At which strain along [110] under uniaxial stress does the volume per atom of BN (zinc blende) reach 5.80 Å³, within 0.01 Å³? Calculations with GFN1-xTB in tblite 0.8.0 answer this. Runs can be made at -3, -1.5, 0, +1.5 and +3 % only.

At -1.5 %, the first result is 5.82 Å³. So far the value was too high. The search moved to -3 % because stretching a crystal usually gives it more volume. This run gave 5.76 Å³. Between the neighbouring settings -3 % and -1.5 %, the result crosses the target of 5.80 Å³. Both results remain outside the tolerance. Of the two, -1.5 % comes closest, with 5.82 Å³. By a straight line, the target would be reached at about -2.0 %.